**Selection of a crystal by surface energy from films with (001) faces**

Among 13 films with (001) faces, the search looks for a surface energy of 0.646 J/m², allowing 0.060 J/m². Each candidate is calculated separately with MACE-MPA-0+D3(BJ) in MACE. From earlier calculations, the mean nearest-neighbour distance is known for each candidate. The values are:

| candidate | crystal structure | film | mean nearest-neighbour distance (Å) |
|---|---|---|---|
| SiO2(001) | P4_32_12 | 8.6 Å | 1.5987 |
| CaTiO3(001) | Pnma | 10.7 Å | 1.9594 |
| TaInO4(001) | P2/c | 10.3 Å | 1.9559 |
| ThGeO4(001) | I4_1/a | 14.3 Å | 1.8781 |
| NiRuSi2(001) | P2_1 | 13.7 Å | 2.3555 |
| GeSnO4(001) | P2_1/c | 5.1 Å | 1.8802 |
| LiBeAs(001) | P4/nmm | 12.1 Å | 2.4204 |
| Cd2P3I(001) | C2/c | 11.1 Å | 2.4811 |
| ZrSnO4(001) | I4_1/amd | 5.2 Å | 2.0398 |
| LaScO3(001) | Pnma | 8.5 Å | 2.1193 |
| ZrO2(001) | P2_1/c | 7.8 Å | 2.0163 |
| MgSe(001) | rock salt | 10.9 Å | 2.6555 |
| AlAs(001) | Pa-3 | 7.0 Å | 2.4316 |

Earlier results for films with (001) faces show that those with a larger mean nearest-neighbour distance mostly have a lower surface energy. This guides the choice of candidates.

1. Run 1: NiRuSi2(001), with a surface energy of 2.410 J/m².
2. Above target, so the next candidate is MgSe(001), with a larger mean nearest-neighbour distance of 2.6555 Å. It gives 0.575 J/m².
3. The result falls short of the target. Next comes AlAs(001), whose mean nearest-neighbour distance is smaller at 2.4316 Å. Result: 0.619 J/m².

This crystal is the one sought, and the search stops after three runs.